Using HSE06+D3 in VASP 6.6.1, the band gap was calculated for one candidate at a time, to find which of 12 crystals of three elements reaches 1.84 eV, within 0.10 eV.

The candidates are listed below together with their mean atomic mass, which was already available.

| candidate | structure | mean atomic mass (u) |
|---|---|---|
| NbBr2O | C2 | 67.2 |
| SiTeS | Ima2 | 62.6 |
| Sn4TeS7 | P3m1 | 68.9 |
| GeSeS | Pc | 61.2 |
| H6C8O | P2_1 | 7.9 |
| V2Pd3S8 | P-3m1 | 52.1 |
| Ba3PbO4 | Amm2 | 85.4 |
| AuCN | P6mm | 74.3 |
| Sb2TeSe2 | R-3m | 105.8 |
| In2TeSe | P3m1 | 109.1 |
| Bi2Te2Se | R-3m | 150.4 |
| GeH3F | P2_1/c | 18.9 |

Among crystals of three elements, a higher mean atomic mass has mostly gone with a smaller band gap in earlier results, and the search uses this. The first candidate is V2Pd3S8, whose band gap comes out at 2.08 eV. Since the value is too high, the next candidate should have a higher mean atomic mass. That is SiTeS, at 62.6 u, and it yields 2.11 eV. Here SiTeS moved the result away from the target, against expectation from the rule of thumb. The mean atomic mass alone does not settle it, and we go on. Since the value is too high, the next candidate should have a higher mean atomic mass. That is Sn4TeS7, at 68.9 u, and it yields 1.54 eV. The value falls short, which points to a crystal with a lower mean atomic mass. Next is NbBr2O (67.2 u), giving 1.89 eV. The search is finished: this is the crystal that was sought, found after four runs.